# Tuning the band gap of GaInO3 (P6_3/mmc): a search over pressure

The aim is to find the pressure at which the band gap of GaInO3 (P6_3/mmc) reaches 1.54 eV, to within 0.01 eV. This is determined from calculations with PBE in GPAW. Before these calculations, the structures had been relaxed using PBEsol. The settings open to calculation are limited to 0, 1.5, 3 and 6 GPa.

The initial calculation, at 0 GPa, returns 1.48 eV.

A value below the target from the first run, taken at an end of the range, leaves only one direction open. Next in that direction is 1.5 GPa, with a result of 1.54 eV. As this is within the tolerance around the target, the search ends.